Here we search among crystals. There are 9 crystals of space group Pm that contain germanium to choose from. We want a lattice parameter b of 3.52 Å (within 0.01 Å). Each calculation uses SIESTA with PW91 and covers one candidate. Below is the known mean atomic mass of each candidate.

```
candidate      mean atomic mass (u)
Mo2SiGe3                       73.0
Pd2PtIrSi2Ge2                 100.2
Ni2Pd2Si3Ge                    60.9
Ni2Pt2Si3Ge                    83.1
PtIr3Si2Ge2                   121.6
Si2GeC                         35.2
NiPt3Si3Ge                    100.1
Ni2Ir2Si3Ge                    82.3
Pd3PtSi2Ge2                    89.5
```

In earlier results for crystals of space group Pm that contain germanium, mean atomic mass and lattice parameter b mostly rise together. So we pick candidates by their mean atomic mass. The first candidate is Ni2Ir2Si3Ge. Its lattice parameter b comes out at 3.48 Å. Since the value is too low, a crystal with a higher mean atomic mass is chosen next. This is NiPt3Si3Ge, with 100.1 u, and it gives 3.60 Å. A linear estimate from the last two results points to a mean atomic mass near 88.2 u. The closest remaining candidate is Pd3PtSi2Ge2, with 89.5 u. Its result is 3.60 Å. Too high, so the next pick has a lower mean atomic mass. That is Ni2Pt2Si3Ge, at 83.1 u, and it comes out at 3.53 Å. That is our crystal. In total we made four runs.